To find which of 14 crystals of space group I4/mmm that contain oxygen has an elastic constant C13 of 103 GPa within 4 GPa, candidates are calculated one at a time with PBEsol in VASP 6.6.1.

The following values of formation energy come from earlier calculations on the candidates.

| candidate | formation energy (eV/atom) |
|---|---|
| K2Na2I2O | -1.3451 |
| Bi2SeO2 | -1.0537 |
| Rb2Li2Br2O | -1.5776 |
| Ca4P2O | -1.7300 |
| Ba4As2O | -1.5008 |
| Sr2SiO4 | -2.9670 |
| Bi2SO2 | -1.0498 |
| Ba2NbO4 | -2.9134 |
| RbO2 | -0.8581 |
| Ca4Sb2O | -1.6824 |
| Ca4Bi2O | -1.5799 |
| Zr2HfO6 | -3.5540 |
| Mg4ZnO5 | -2.5386 |
| CsAuO | -0.8717 |

Among crystals of space group I4/mmm that contain oxygen, a higher formation energy has mostly gone with a lower elastic constant C13 in earlier results, and the search uses this as a guide.

For the first candidate, Bi2SO2, the result is 48 GPa. The result is below the target. The next candidate, Mg4ZnO5, has a lower formation energy of -2.5386 eV/atom and gives 105 GPa. This is the crystal the search was looking for, found after two runs.